This example shows how to search 12 films that contain indium for a surface energy of 0.31 J/m², to within 0.06 J/m², by calculating the surface energy of one candidate at a time with MACE-MPA-0+D3(BJ) in MACE. Earlier calculations give the mean nearest-neighbour distance for every candidate, as shown here.

| candidate | crystal structure | film | mean nearest-neighbour distance (Å) |
|---|---|---|---|
| InSe(001) | Pnnm | 4.1 Å | 2.6809 |
| AlInP2(11-20) | R3m | 6.0 Å | 2.3800 |
| GaIn2AsP2(010) | Imm2 | 18.4 Å | 2.4481 |
| LiInSe2(010) | Pna2_1 | 17.1 Å | 2.5153 |
| InSb(110) | zinc blende | 13.7 Å | 2.8180 |
| GaInP2(11-20) | P3m1 | 6.0 Å | 2.3863 |
| InCuO2(11-20) | R-3m | 6.7 Å | 1.9160 |
| Ga2InSbAs2(11-20) | P3m1 | 8.6 Å | 2.5201 |
| In2O3(010) | Pbcn | 8.4 Å | 2.1241 |
| YScIn2N4(010) | C2/m | 8.3 Å | 2.2271 |
| Sc4InN5(100) | C2/m | 9.2 Å | 2.0989 |
| In5Sb2AsP2(11-20) | R3m | 8.7 Å | 2.6207 |

Earlier results for films that contain indium show that those with a larger mean nearest-neighbour distance mostly have a lower surface energy. We use this to guide our choice. Our first calculation is for GaInP2(11-20), and it gives 0.75 J/m². Since the value is too high, we look for a larger mean nearest-neighbour distance. LiInSe2(010) has 2.5153 Å, and its result is 0.56 J/m². Fitting a straight line to the last two results, we expect the target near a mean nearest-neighbour distance of 2.6850 Å. We try InSe(001), the nearest remaining candidate at 2.6809 Å, and get 0.27 J/m². That falls within the tolerance, so the search among the crystals is complete.